To find the thickness of a film with (110) faces that brings the mean nearest-neighbour distance of MgSiN2 (I-42d) to 1.8195 Å (tolerance 0.0020 Å), we ran a series of MACE-MPA-0 calculations in MACE. Only the settings 4.9, 8.1, 11.4 and 14.7 Å are accessible in the present set of runs.

At 4.9 Å, the initial calculation yields 1.7717 Å.

11.4 Å was tried next, because the first run, made at the end of the range of settings, gave a value that was too low and left candidates on one side only. It gave 1.8107 Å.

Continuing beyond the previous setting to 14.7 Å gives 1.8191 Å.

This lies within the tolerance, and the search for 1.8195 Å ended after three runs.

The runs described above are listed below in the order in which they were performed.

```
thickness (Å)  mean nearest-neighbour distance (Å)
4.9                                         1.7717
11.4                                        1.8107
14.7                                        1.8191
```